At what pressure does the lattice parameter c of K4CdAs2 (R-3m) come to 27.4322 Å, within 0.0800 Å? I answered this with LAK calculations in VASP 6.6.1. Only a fixed set of settings was available for the calculations, namely 0, 2, 4 and 6 GPa, so the answer has to be one of these.

At 0 GPa, the first calculation gives 28.1700 Å. It is known that pressure usually shortens the lattice parameters. As the result up to this point was too high, this pointed towards 2 GPa, which gave 27.4358 Å. The result is within the tolerance of the target, so the search finished after two runs.